In-plane stress of Al (fcc) as a function of biaxial strain in the (001) plane

PET-MAD-S 1.6 calculations in UPET 0.3.1 locate the biaxial strain in the (001) plane that gives Al (fcc) an in-plane stress of -1.7 GPa, within 0.2 GPa. We can run calculations only at -1.5, -0.75, +0.75 and +1.5 %.

The search begins at -0.75 %, which gives -0.8 GPa. The current result is too high, and more stretching needs more tensile stress. The search therefore tries -1.5 % next and obtains -1.8 GPa. The result lies within the tolerance, which ends the search after two runs.